For IrWO6 (P4/mmm), we search for the strain along [001] under uniaxial stress that gives a mean nearest-neighbour distance of 1.8936 Å, within 0.0020 Å, using r2SCAN as implemented in VASP. We compute this quantity only at -2.4, -1.2, 0, +1.2 and +2.4 %.

At +2.4 %, the calculation yields 1.8977 Å. The value so far is too high. Since stretching a crystal usually moves its atoms apart, the next run uses 0 %, which gives 1.8881 Å. From a linear estimate, the target lies at about +1.4 %. The nearest setting we can use is +1.2 %, and it yields 1.8935 Å. This result lies within the tolerance, and the search ends.